The question was at which biaxial strain in the (11-20) plane LiNbO3 (R3c) would have a density of 4.88 g/cm³, to within 0.02 g/cm³. Calculations with PBEsol in VASP were used to answer it. The only settings at which runs could be carried out were -3, -1.5, 0, +1.5 and +3 %.

I started at 0 %, which gave 4.67 g/cm³.
At this point the value was too low. From physics, stretching a crystal usually lowers its density. Following this, −1.5 % was run next and gave 4.77 g/cm³.
A linear estimate based on the last two runs gave about −3.2 %. The run at the nearest available setting, −3 %, gave 4.87 g/cm³.
The result was within the tolerance, and the search ended here after three runs.